For Mg3Zn2O5 (C2/m), the question is which thickness of a film with (100) faces yields a mean nearest-neighbour distance of 1.992 Å, within 0.007 Å. The answer is sought through LDA calculations performed with VASP. The admissible settings are limited to 4.3, 8.6, 12.8 and 17.1 Å.

The first run, at 17.1 Å, gives 2.018 Å. An extreme setting was used for the first run, and the resulting value exceeded the target. The remaining settings all lie on one side of it. Of these, 8.6 Å came next and gave 1.963 Å. The target lies between the results at 8.6 Å and 17.1 Å, so 12.8 Å is tried next. It gives 1.996 Å. This lies within the tolerance, and the search ends here.